### Single layers that contain sulfur: selection by ionisation energy

Question: which of 11 single layers that contain sulfur has an ionisation energy of 6.01 eV, within 0.02 eV? The ionisation energy is calculated with vdW-DF-cx in SIESTA 5.4.2, one candidate at a time. Earlier calculations give the following values of the mean nearest-neighbour distance for the candidates.

```
candidate  mean nearest-neighbour distance (Å)
ZrSn2S6                                  2.585
ZrHf2S6                                  2.543
HfS2                                     2.542
ZrTi2S6                                  2.438
WMoS4                                    2.412
HfSnS4                                   2.562
MoS2                                     2.411
Sc2Ge2S5                                 2.599
PtSnS4                                   2.443
Ge2SeS                                   2.499
HfTiS4                                   2.458
```

The selection uses a trend seen in earlier results for single layers that contain sulfur: a larger mean nearest-neighbour distance mostly comes with a higher ionisation energy.

1. HfTiS4 is taken first. Result: 6.22 eV.
2. Since the result exceeds the target, the search turns to ZrTi2S6, whose mean nearest-neighbour distance is smaller, at 2.438 Å. Its result is 6.01 eV.

This meets the target within the tolerance, and the search among the crystals ends here.